Finding a crystal with a wanted bulk modulus among crystals that contain lithium

Using SIESTA with AM05, the bulk modulus is calculated for one candidate at a time, to find which of 10 crystals that contain lithium has a value of 89.51 GPa, within 3.00 GPa.

Earlier calculations give the volume per atom for every candidate, as shown in the following table.

```
candidate              volume per atom (Å³)
LiGa2Pd (Heusler)                      14.2
LiLaCdSb2 (Pmmm)                       25.6
Li2TaSbO6 (R-3)                        10.8
CsLiCrO4 (F-43m)                       19.2
Li2TaNbO6 (R3)                         10.7
LiAlGe (half-Heusler)                  17.9
LiLa3 (Cu3Au type)                     32.2
LiLaCdP2 (Pmmm)                        19.3
LiNbO3 (R3c)                           10.7
LiCd (Fd-3m)                           18.1
```

Among crystals that contain lithium, the bulk modulus has mostly been found to decrease as the volume per atom becomes larger in earlier results, so this helped decide which candidate to try next.

For the first candidate, Li2TaNbO6, the calculated bulk modulus is 112.45 GPa. This is too high, so the next candidate has a larger volume per atom: LiAlGe, with 17.9 Å³. It gives 60.50 GPa. The last two results give a straight line. The target lies at a volume per atom of about 13.9 Å³. Of the candidates left, LiGa2Pd is closest (14.2 Å³). It gives 90.86 GPa. Since this lies within the tolerance, this crystal is the one being searched for.